**Locating a prescribed band gap within crystals of space group C2**

This section searches 11 crystals of space group C2 for a band gap of 3.5 eV, with a tolerance of 0.1 eV. The calculations use LDA in GPAW and proceed candidate by candidate. The structures used here come from an earlier relaxation with PBEsol.

The candidates and their known mean atomic masses appear in the table.

```
candidate	mean atomic mass (u)
Ta3Si2Ge4	98.84
ZnHgSnSe2S2	86.68
Al2GaIn2Sb5	96.21
ZrTiO4	33.85
SiGeSn2Se4S4	65.19
AgAsO2	53.70
KLiNb2O6	32.78
Al2GaInTe2Se2	81.46
TaNb3Bi4	161.95
AlGaIn2Te2Se2	92.44
Rb2NaTi2AgO6	41.13
```

Among crystals of space group C2, a higher mean atomic mass has in earlier results mostly gone together with a smaller band gap. The search draws on this tendency.

We begin with Al2GaInTe2Se2, which gives 0.0 eV. The value lies below the target. A lower mean atomic mass is called for, and KLiNb2O6, at 32.78 u, gives 3.6 eV. The result falls within the tolerance around the target. This crystal is therefore the one looked for, found after two runs.